This page records a search for the thickness of a film with (10-10) faces that brings the electron affinity of ZnSe (wurtzite) to 3.2 eV (tolerance 0.1 eV), using PBEsol as implemented in GPAW 26.7.0. Before these calculations, all structures were relaxed with r2SCAN. Only the following settings can be computed: 3.5, 6.9, 10.4 and 13.8 Å.

At 10.4 Å, the initial calculation yields 4.0 eV.

A second run at 6.9 Å is needed to find the direction, since the value so far is too high. It returns 3.9 eV.

The last step went in the right direction but not far enough, so the next run is at 3.5 Å, which gives 3.2 eV.

This value meets the target within the tolerance, and the search is therefore complete.

All of the runs discussed so far are collected in the table below, in chronological order.

| thickness (Å) | electron affinity (eV) |
|---|---|
| 10.4 | 4.0 |
| 6.9 | 3.9 |
| 3.5 | 3.2 |